At which biaxial strain in its plane does the electron affinity of NbIBrO (single layer) reach 4.4 eV? We allow a tolerance of 0.1 eV and find the answer with PBE calculations in GPAW. We cannot choose any setting we like here. The only ones we can run are -1.5, 0, +1.5 and +3 %.

Our first calculation is at 0 %, and the result is 4.2 eV. We are too low so far. A single run does not show which way to go, so a second run at +1.5 % is needed. It gives 4.1 eV.

Moving that way took us further from the target. We therefore go to the other side, to -1.5 %. The result is 4.4 eV. That result lies within the tolerance, and we can stop here. The search took three runs.